Among 15 crystals that contain gallium, a crystal with a Young's modulus of 231 GPa, within 6 GPa, was sought. Candidates were calculated one after another with MACE-MPA-0 in MACE 0.3.16.

The table below lists the volume per atom of the candidates, as obtained in earlier calculations.

| candidate | structure | volume per atom (Å³) |
|---|---|---|
| Ga3InSb3P | Pm | 29.02 |
| AlGaIn2Sb4 | P-42m | 32.84 |
| ScAlGa2O6 | R-3 | 10.53 |
| AlGa2InSb4 | P3m1 | 31.29 |
| AlGaInSbAs2 | C2 | 27.40 |
| Al2GaIn3Sb3As3 | Pm | 29.48 |
| GaCo3Ge2 | P6/mmm | 13.93 |
| Ga4SiPb | R3m | 22.00 |
| AlGaTlP3 | Imm2 | 22.88 |
| Ga3InSb2P2 | Pm | 26.56 |
| La2GaCu | P4/mmm | 25.51 |
| Sc3Ga2InN6 | R3 | 13.73 |
| AlGa4As5 | Imm2 | 23.58 |
| GaIn3As4 | P-43m | 28.23 |
| Ga3In2Sb2As3 | Cm | 28.53 |

In selecting candidates, I relied on the trend found earlier for crystals that contain gallium: those with a larger volume per atom mostly showed a lower Young's modulus.

1. The search began with AlGaIn2Sb4, which gave 54 GPa.
2. To bring the value up, the search moved to a smaller volume per atom: GaCo3Ge2, with 13.93 Å³, gave 216 GPa.
3. A straight line through the last two results placed the target at a volume per atom of about 12.18 Å³. Of the remaining candidates, Sc3Ga2InN6 came nearest, with 13.73 Å³, and gave 126 GPa.
4. For Sc3Ga2InN6 the result went the wrong way, which showed that the volume per atom alone did not determine the outcome. The search was nevertheless continued. As the result lay below the target, ScAlGa2O6 was taken next for its smaller volume per atom of 10.53 Å³, and it gave 230 GPa.

This crystal therefore matched the target of 231 GPa, and the search was complete after four runs.